Search among crystals of space group P4mm for a crystal with a set electronic permittivity

It is to be found which of 12 crystals of space group P4mm reaches an electronic permittivity of 2.5 to within 0.1. For this, PBE calculations in VASP 6.6.1 are run on one candidate at a time.

Earlier calculations provide the band gap of every candidate, as shown below.

```
candidate  band gap (eV)
CaZrO3              3.51
Mg2ZnCdS4           0.63
SrHf2PbO6           3.12
KNbSO2              1.66
CaTiO3              2.30
SrTiO3              1.84
ZrHfPb2O6           2.24
Pb2BrClF2           3.02
ZrTiGe2O6           1.69
Cs2Na2TeS           2.04
MgTiO3              2.92
CsRbICl             4.06
```

For crystals of space group P4mm, it is known from earlier results that a larger band gap mostly goes with a lower electronic permittivity. Candidates are chosen with this in mind.

A first calculation was made for Cs2Na2TeS, giving 4.1.

The last result lies above the target, which points to a crystal with a larger band gap. CaZrO3, at 3.51 eV, produces 4.2.

The result for CaZrO3 moved away from the target, against the rule of thumb, so the band gap is evidently not all that counts. The search was continued. Since the result was too high, CsRbICl was chosen next for its larger band gap of 4.06 eV. A value of 2.5 was obtained.

This crystal is therefore taken to be the one sought, and the search is concluded after three runs.